The target is a density of 5.2 g/cm³, within 0.1 g/cm³, and the candidates are 8 crystals that contain selenium. Calculations with SevenNet-0 in SevenNet 0.13.0 are run for one candidate after another. For all candidates, the mean atomic mass is available before the search begins. The values are as follows.

```
candidate           mean atomic mass (u)
MgZnSe2 (P-4m2)                       62
CdPb5Se6 (C2/m)                      135
MgCdSeS (P3m1)                        62
MgHgTeSe (P3m1)                      108
ZnCdSeS (P3m1)                        72
SrEuSe2 (P4/mmm)                      99
CsTiSeO (Pmm2)                        69
MnCdSe2 (I4_1/amd)                    81
```

Among crystals that contain selenium, a higher mean atomic mass has mostly gone with a higher density in earlier results. This trend guides the choice of candidates.

1. The first crystal to be calculated is MnCdSe2, and the result is 6.2 g/cm³.
2. Because the value is too high, the search turns to MgZnSe2, which has a lower mean atomic mass (62 u). The calculation gives 4.1 g/cm³.
3. The last two results, joined by a straight line, meet the target at a mean atomic mass of about 72 u. Of the remaining crystals, ZnCdSeS (72 u) is closest. It gives 4.8 g/cm³.

The search ends here without a match. Judging by the results so far and the rule that guided the search, the wanted crystal should have a mean atomic mass between 72 u and 81 u, yet none of the untried candidates falls in that range. The closest result came from ZnCdSeS, at 4.8 g/cm³.